The question here is at which pressure the lattice parameter c of Si7C (P3m1) reaches 12.17 Å, within 0.01 Å, and calculations with PET-OMat-S in UPET 0.3.1 are used to answer it. Only the settings 0, 1.5, 3 and 6 GPa are open to calculation, which means that the value in question has to be located within this fixed set.

A first calculation at 0 GPa yields 12.22 Å. It is known that pressure usually shortens the lattice parameters. With the current value too high, this fixes the side on which the search must continue, and the run with 3 GPa returned 12.13 Å. The last two runs, joined by a straight line, suggest that the target is reached at about 1.7 GPa. We therefore take 1.5 GPa, the nearest setting, and obtain 12.17 Å. This meets the target: at 1.5 GPa the result is 12.17 Å, after three runs in all.